# Maximum zone-centre phonon frequency without LO shift across crystals of space group Imm2: a targeted search

The question is which of 12 crystals of space group Imm2 reaches a maximum zone-centre phonon frequency without LO shift of 333.58 cm⁻¹ to within 20.00 cm⁻¹. Candidates are calculated one after another with SevenNet-0 in SevenNet 0.13.0.

Values of bulk modulus from earlier calculations are given for all candidates in the table below.

```
candidate   bulk modulus (GPa)
Ti2NbSnO8               184.84
TaW3Si7Ge               192.67
Si3Ge5Sn2                53.88
Ga5Sb4As                 43.06
CsRbPdIBr5                9.39
In5Sb2As3                39.21
In3Sb2P                  39.46
HfSiGeSnO8              218.26
ZrTi2NbO8               189.07
In3SbAsP                 42.52
Cd3Cu4O7                 88.94
TaNb3N4                 304.63
```

Earlier results for crystals of space group Imm2 show that those with a higher bulk modulus mostly have a higher maximum zone-centre phonon frequency without LO shift. This guides the choice of candidates. The calculation of TaNb3N4, as first candidate, yields 509.33 cm⁻¹. This is too high, so a crystal with a lower bulk modulus is taken next: HfSiGeSnO8, with 218.26 GPa. It gives 828.46 cm⁻¹. HfSiGeSnO8 does not follow the working rule: its result lies further from the target. The bulk modulus cannot be the whole story, so the search proceeds. Since the value lies above the target, In5Sb2As3 is chosen for its lower bulk modulus of 39.21 GPa. Its result is 192.74 cm⁻¹. Joining the two latest results by a straight line places the target near a bulk modulus of 78.88 GPa. Cd3Cu4O7, with 88.94 GPa, is the nearest remaining candidate and yields 508.16 cm⁻¹. Linear estimate from the last two results: a bulk modulus of about 61.42 GPa. The closest candidate left is Si3Ge5Sn2, at 53.88 GPa, which gives 337.00 cm⁻¹. That identifies the crystal in question, and the search stops here.